Using GPAW at the PBEsol level, I search for the biaxial strain in the (111) plane that brings the density of BaF2 (fluorite) to 5.08 g/cm³, with a tolerance of 0.01 g/cm³. For this question I was limited to -3, -2, -1 and 0 %.

I start at 0 % and obtain 4.97 g/cm³.

At this point my result was too low. It is known that stretching a crystal usually lowers its density, so the next setting I chose was -1 %, and it yielded 5.03 g/cm³.

From a linear estimate based on the last two runs, I expect the target near -1.8 %. I run the closest available setting, -2 %, and obtain 5.08 g/cm³.

This matches the target of 5.08 g/cm³ within the tolerance, so I stopped the search after three runs.